Share of Zn replaced by Mg as a means to set the lattice parameter a of ZnS (zinc blende)

We determine, with PBE in VASP, the share of Zn replaced by Mg at which ZnS (zinc blende) attains a lattice parameter a of 5.63 Å to within 0.01 Å. The accessible settings are restricted to 0, 25, 50, 75 and 100 %.

We begin at 0 % and obtain 5.45 Å. The opening run at an extreme setting came out too low, which leaves settings on one side only. At 25 %, the value is 5.51 Å. A straight line through the last two runs reaches the target at about 75 %. The nearest available setting, 75 %, gives 5.63 Å. With this result within tolerance, the search for 5.63 Å ends.